At which pressure does WO3 (ReO3 type) reach a volume per atom of 13.13 Å³, within 0.04 Å³? We determine this by HSE06 calculations with VASP. The runs can only be carried out at the following settings: 0, 5, 10 and 20 GPa.

The starting point is 0 GPa, with a result of 13.61 Å³. Known from physics: pressure lowers the volume per atom. With the current value too high, the search moves to 5 GPa and obtains 13.37 Å³. From a linear estimate through the two most recent runs, the target should lie at about 10.0 GPa. The next run is at 10 GPa, the nearest available setting, and gives 13.15 Å³. Since this value is within the tolerance, we stop here, after three runs.